Which of these 11 crystals that contain tungsten has a shear modulus of 163.76 GPa, within 4.00 GPa? I calculate the shear modulus one candidate at a time, with PET-OMAD-S in UPET. Each candidate's formation energy, taken from earlier calculations, is shown below.

| candidate | formation energy (eV/atom) |
|---|---|
| WMoSi4 (Cmme) | -0.5220 |
| HfWCN (P31m) | -0.7280 |
| TaW2 (I4/mmm) | -0.0876 |
| AlW4C3 (P6_3/mmc) | 0.0915 |
| HfW2N3 (P-3m1) | -0.5978 |
| Pt3WSi4 (Pm) | -0.5588 |
| W2MoSi6 (Fmmm) | -0.4973 |
| WPb2 (P6_222) | 1.0438 |
| Ti2Al5W (P4/mmm) | -0.2610 |
| W4SiGe7 (Imm2) | -0.0760 |
| WMoSi2Ge2 (Cmmm) | -0.3022 |

Previous results for crystals that contain tungsten link formation energy and shear modulus. Those with a higher formation energy mostly have a lower shear modulus, and I choose on that basis. First candidate: WPb2. Result: 39.00 GPa. Too low a result was obtained, and the next candidate, WMoSi2Ge2, was picked for its lower formation energy of -0.3022 eV/atom. Its result is 147.95 GPa. A straight line through the last two results puts the target at a formation energy of about -0.4975 eV/atom. Of those left, W2MoSi6 comes nearest, at -0.4973 eV/atom. It gives 166.10 GPa. This crystal meets the target. Done after three runs.